Dependence of the density of Si5C3 (Cm) on biaxial strain in the (001) plane

This section determines the biaxial strain in the (001) plane at which the density of Si5C3 (Cm) reaches 2.992 g/cm³, within 0.007 g/cm³. The question is answered by calculations with Tersoff in LAMMPS 22 Jul 2025. The set of permitted settings comprises -2.4, -1.6, -0.8 and 0 % and nothing beyond these.

An initial calculation at 0 % yields 2.942 g/cm³. The result so far is too low. The relation that stretching a crystal usually lowers its density determines the side on which the search continues, and the calculation at −1.6 % yields 3.007 g/cm³. The target lies between the results at −1.6 % and 0 %. The next run is therefore made at −0.8 %, between these two settings, and gives 2.971 g/cm³. The settings −1.6 % and −0.8 % are adjacent among those available, and the target of 2.992 g/cm³ lies between their results, yet neither result falls within the tolerance. The closer of the two is −1.6 %, with 3.007 g/cm³. Linear interpolation between the two results places the target at about −1.27 %.